PET-OMat-S+D3(BJ) calculations in UPET are used to find at which share of In replaced by Al the formation energy of GaIn2As3 (Cc) equals -0.3504 eV/atom, within 0.0090 eV/atom. The accessible settings are limited to 0, 25, 50, 75 and 100 %, and no intermediate values can be run.

At 75 %, the first run gives -0.3217 eV/atom. Since the value is too high and a single run gives no direction, a second run follows at 100 %, giving -0.3685 eV/atom. Between the neighbouring settings 75 % and 100 % lies the target of -0.3504 eV/atom, but neither result is within the tolerance. The nearest result belongs to 100 %, at -0.3685 eV/atom. Interpolating linearly between the two gives about 90 % as the point where the target would be reached.